The aim is to identify, among 10 crystals that contain gallium, a crystal whose volume per atom is 10.0 Å³ within 0.4 Å³. Candidates are calculated sequentially with PBE+U, using VASP. Known values of the mean atomic mass are available for all candidates and are given in the following table.

```
candidate              mean atomic mass (u)
AlGaNiO4 (Imma)                        31.3
Gd3MnGaS7 (P6_3)                       68.4
GdGa2Pd9 (I4_1/amd)                   104.5
Gd2Ga9Ru5 (I4/mmm)                     90.5
Gd2Ga9Co3 (Cmcm)                       79.9
Gd2Ga6AuSi4 (R-3m)                     80.2
Gd4Mn3Ga8Sn8 (P4/mmm)                 100.1
Gd2Al5Ga (Cmcm)                        64.9
AlGaCo4O7 (P6_3/mmc)                   34.2
GaCoAu2F7 (Imma)                       59.6
```

Earlier results for crystals that contain gallium show that those with a higher mean atomic mass mostly have a larger volume per atom. This guides the choice of candidates.

For the first candidate, AlGaCo4O7, the volume per atom comes out as 11.4 Å³. This is above the target, so a crystal with a lower mean atomic mass is taken next: AlGaNiO4, with a mean atomic mass of 31.3 u. It gives 10.2 Å³. The result agrees with the target of 10.0 Å³ within the tolerance, and this crystal is therefore the one that was sought.